The aim of this search is to find the strain along [111] under uniaxial stress at which the uniaxial stress of NaMg4Sc (F-43m) reaches -0.9 GPa, within 0.1 GPa. Each run is a SevenNet-0 calculation in SevenNet 0.13.0. No run can be made at settings other than -2.4, -1.2, +1.2 and +2.4 %.

At +2.4 %, the first calculation gives 0.9 GPa. The next setting follows from the fact that more stretching needs more tensile stress. Since the value so far is too high, the run is made at -1.2 %, and the result is -0.5 GPa. The last two results define a straight line that reaches the target at about -2.2 %. Since the closest setting available is -2.4 %, the next run uses it and gives -0.9 GPa. This result is within the tolerance, so the search ends here.